**Finding a given density of states near the Fermi level among crystals of two elements**

The target is a density of states near the Fermi level of 0.57 states/eV per atom, within 0.03 states/eV per atom. The candidates are 16 crystals of two elements. They are calculated one after the other with PW91 in GPAW. Before these calculations, the structures had been relaxed with r2SCAN.

Already known for all candidates is the mean atomic mass, listed here:

```json
[
  {"candidate": "Nb2S5", "structure": "I4/mmm", "mean atomic mass (u)": 49.4},
  {"candidate": "RuSb4", "structure": "P2_1/c", "mean atomic mass (u)": 117.6},
  {"candidate": "MoAs", "structure": "I4_1md", "mean atomic mass (u)": 85.4},
  {"candidate": "NbN", "structure": "NiAs type", "mean atomic mass (u)": 53.5},
  {"candidate": "SiC", "structure": "Cm", "mean atomic mass (u)": 20.0},
  {"candidate": "WB", "structure": "Cmcm", "mean atomic mass (u)": 97.3},
  {"candidate": "Ga3Pt2", "structure": "P-3m1", "mean atomic mass (u)": 119.9},
  {"candidate": "MoN", "structure": "WC type", "mean atomic mass (u)": 55.0},
  {"candidate": "Ta5W3", "structure": "P2/m", "mean atomic mass (u)": 182.0},
  {"candidate": "MoN", "structure": "rock salt", "mean atomic mass (u)": 55.0},
  {"candidate": "GeS", "structure": "NiAs type", "mean atomic mass (u)": 52.3},
  {"candidate": "PtSi", "structure": "Pnma", "mean atomic mass (u)": 111.6},
  {"candidate": "ZrN", "structure": "NiAs type", "mean atomic mass (u)": 52.6},
  {"candidate": "WAs", "structure": "I4_1md", "mean atomic mass (u)": 129.4},
  {"candidate": "Ta3Cu", "structure": "Cu3Au type", "mean atomic mass (u)": 151.6},
  {"candidate": "MoN", "structure": "P6_3/mmc", "mean atomic mass (u)": 55.0}
]
```

Earlier results for crystals of two elements show that a higher mean atomic mass mostly goes with a higher density of states near the Fermi level. This guides the choice among these candidates.

The search begins with Ta5W3. The result is 0.79 states/eV per atom. Since the result is too high, the next choice is Ta3Cu, with a lower mean atomic mass of 151.6 u. The calculation gives 1.15 states/eV per atom. The result for Ta3Cu moved away from the target, against the rule of thumb. So the mean atomic mass is not all that counts. The search continues. Since the result is too high, the next choice is MoN (WC type), with a lower mean atomic mass of 55.0 u. The calculation gives 0.56 states/eV per atom. This crystal is the one we were looking for. The search ends after three runs.